**Finding a crystal with a given minimum direct gap among crystals of space group P3m1**

The aim is to find which of 14 crystals of space group P3m1 has a minimum direct gap of 1.7 eV, within 0.1 eV. The minimum direct gap is calculated with r2SCAN in VASP 6.6.1, one candidate at a time. The crystal structures used here had been relaxed beforehand with PBEsol.

For all candidates, the mean atomic mass is known in advance, as shown below.

| candidate | mean atomic mass (u) |
|---|---|
| GaAl3N4 | 26 |
| YScAlN3 | 34 |
| Mg4TeSe3 | 58 |
| Ga2InP3 | 58 |
| ZnPbS2 | 84 |
| B3BiAs2 | 65 |
| MgZn4O5 | 37 |
| CdPb2SeS2 | 112 |
| YScInN3 | 48 |
| Hf3SnO8 | 65 |
| MgSiN2 | 20 |
| AlGa2N3 | 35 |
| ZnCd2SeS2 | 72 |
| LaScS3 | 56 |

Earlier results for crystals of space group P3m1 show that those with a higher mean atomic mass mostly have a smaller minimum direct gap. This trend guides the choice of the next candidate. The first calculation, for Hf3SnO8, yields a minimum direct gap of 4.5 eV. As the result exceeds the target, we turn to a crystal with a higher mean atomic mass, namely CdPb2SeS2 (112 u), which yields 0.9 eV. Since the last result is too low, ZnPbS2 is chosen next for its lower mean atomic mass of 84 u. The calculation gives 1.2 eV. The result lies below the target, so the next choice is ZnCd2SeS2, with a lower mean atomic mass of 72 u. This gives 1.7 eV. The result falls within the tolerance, so this crystal is the one sought, found after four runs.